A work function of 4.622 eV, within 0.030 eV, is wanted from one of 15 films that contain tin. Calculations with r2SCAN in the unnamed plane-wave code test the candidates one after another. The mean nearest-neighbour distance of every candidate is known from earlier calculations. The table lists them.

| candidate | crystal structure | film | mean nearest-neighbour distance (Å) |
|---|---|---|---|
| AuSn2(100) | Pbca | 6.9 Å | 2.7223 |
| Ti2ZnSn(110) | Pmmm | 9.5 Å | 2.8004 |
| Mg2PtSn(0001) | P6_3/mmc | 8.4 Å | 2.7172 |
| ScAuSn(110) | half-Heusler | 20.7 Å | 2.7734 |
| AuSn4(010) | Ccce | 17.6 Å | 2.8591 |
| Nb2VSn(010) | Ama2 | 11.0 Å | 2.5836 |
| CoSn2(101) | I4/mcm | 10.2 Å | 2.6084 |
| NiIrSn4(101) | P4/mmm | 7.2 Å | 2.6799 |
| AgAuPdSn(11-20) | – | 8 Å, Ag at the surface | 2.7258 |
| ZrPtSn(110) | half-Heusler | 11.3 Å | 2.6976 |
| Ni3Sn(100) | Pmmn | 4.2 Å | 2.4856 |
| TaGe4Sn3(100) | – | 11 Å, Ta at the surface | 2.6022 |
| W3Si3Ge2Sn(110) | – | 14 Å, Sn at the surface | 2.5869 |
| InAuSn(001) | C2/m | 11.6 Å | 2.8091 |
| Cu2Ag2PdSn(001) | – | 13 Å, Pd at the surface | 2.6812 |

A guide for films that contain tin: when the mean nearest-neighbour distance is larger, the work function is mostly smaller. Earlier results show this. The first calculation, for ZrPtSn(110), gives a work function of 4.208 eV. That is too low. So we take a crystal with a smaller mean nearest-neighbour distance: CoSn2(101), at 2.6084 Å. It gives 4.385 eV. A linear estimate from the last two points gives a mean nearest-neighbour distance of about 2.4890 Å. Of those left, Ni3Sn(100) comes nearest, with 2.4856 Å. It gives 4.707 eV. That is too high. So we take a crystal with a larger mean nearest-neighbour distance: Nb2VSn(010), at 2.5836 Å. It gives 4.515 eV. The search ends without a match. By the results so far and the search rule, the wanted crystal should have a mean nearest-neighbour distance between 2.4856 Å and 2.5836 Å. No untried candidate lies in that range. The closest result was Ni3Sn(100)'s, at 4.707 eV.